### Exercise: choosing among crystals of space group P2 by minimum direct gap

Which of these 12 crystals of space group P2 reaches a minimum direct gap of 1.5 eV, within 0.2 eV? Candidates are calculated singly with r2SCAN in VASP 6.6.1. All crystal structures had first been relaxed with PBEsol. The mean atomic mass of each candidate is already known:

| candidate | mean atomic mass (u) |
|---|---|
| HfSiO4 | 45.1 |
| ZnCdW2O8 | 56.1 |
| NaInW2O8 | 52.8 |
| InCuW2O8 | 56.2 |
| InAgW2O8 | 59.9 |
| Hf2TiSnO8 | 54.3 |
| ZnHgS2 | 82.5 |
| AlCuW2O8 | 48.9 |
| ZrHfTi2O8 | 41.1 |
| ZrSiO4 | 30.6 |
| ZrHfSiO6 | 43.8 |
| LaYTa2O8 | 59.8 |

For crystals of space group P2, earlier results show that those with a higher mean atomic mass mostly have a smaller minimum direct gap, so the choice follows mean atomic mass. We start with LaYTa2O8: 4.6 eV. The result is above the target, so we move to a higher mean atomic mass and take ZnHgS2, at 82.5 u. Result: 1.0 eV. The result is below the target, so we move to a lower mean atomic mass and take InAgW2O8, at 59.9 u. Result: 1.6 eV. This is the crystal sought, found after three runs.